Calculations with optB88-vdW, run in VASP 6.6.1, are used here to find which of 9 elemental crystals has a Debye temperature of 359.18 K, within a tolerance of 10.00 K, testing one candidate at a time. Earlier calculations already provide the volume per atom of each candidate, as listed below.

```
candidate      volume per atom (Å³)
Zr (fcc)                       22.9
Ge (P4_32_12)                  22.0
Ta (bcc)                       18.2
Fe (bcc)                       11.2
Hf (fcc)                       22.1
Te (P3_121)                    34.7
Co (fcc)                       10.8
Pd (fcc)                       15.2
Ti (hcp)                       17.0
```

The choice of candidates is guided by what earlier results show for elemental crystals: a larger volume per atom usually comes with a lower Debye temperature.

1. The first candidate is Hf, whose Debye temperature comes out at 219.45 K.
2. To bring the value up toward the target, we take Pd, with a smaller volume per atom of 15.2 Å³. Its result is 258.94 K.
3. Too low, so we move to a smaller volume per atom. The choice is Co, whose volume per atom is 10.8 Å³, and its result is 491.23 K.
4. A linear estimate from the two latest results suggests a volume per atom of roughly 13.3 Å³. Among those not yet tried, Fe is nearest, with 11.2 Å³. Its result is 487.29 K.

So the search ends without finding the crystal it was looking for. Taken together, the earlier results and the search rule narrow the volume per atom down to between 11.2 Å³ and 15.2 Å³, a window that none of the remaining candidates enters. The nearest approach to the target of 359.18 K was made by Pd, with 258.94 K.